### Searching crystals that contain oxygen for a wanted elastic constant C44

This section looks for a crystal among 9 crystals that contain oxygen whose elastic constant C44 is 72.1 GPa, give or take 2.0 GPa. Candidates are calculated one by one with MACE-MPA-0 in MACE 0.3.16. The table below summarizes what earlier calculations give for the formation energy of each candidate.

\begin{tabular}{lrr}
\hline
candidate & structure & formation energy (eV/atom) \\
\hline
Sr2HfNbO6 & P4/m & -3.207 \\
CaSnO3 & cubic perovskite & -2.230 \\
ZnGeO3 & R-3 & -1.702 \\
SrRuO3 & cubic perovskite & -1.890 \\
KLaZr2O6 & P4/mmm & -3.296 \\
SrPdO2 & P4/mmm & -1.716 \\
Mg2HfSnO6 & R3 & -2.758 \\
LiPb2IO6 & Fm-3m & -1.141 \\
SrZnO2 & P4/mmm & -1.900 \\
\hline
\end{tabular}

Looking at earlier results for crystals that contain oxygen, a higher formation energy usually comes with a lower elastic constant C44. The search makes use of this. Starting with SrRuO3, the calculation gives 63.7 GPa. With the result below the target, we try SrZnO2, whose formation energy of −1.900 eV/atom is lower. Its result is 57.4 GPa. This moves away from the target despite the rule of thumb, a reminder that the formation energy is only a rough guide. We continue with SrZnO2 set aside. Since the result is below the target, the next candidate should have a lower formation energy. We pick CaSnO3 (−2.230 eV/atom), which gives 71.4 GPa. This crystal fits the target of 72.1 GPa, which ends the search.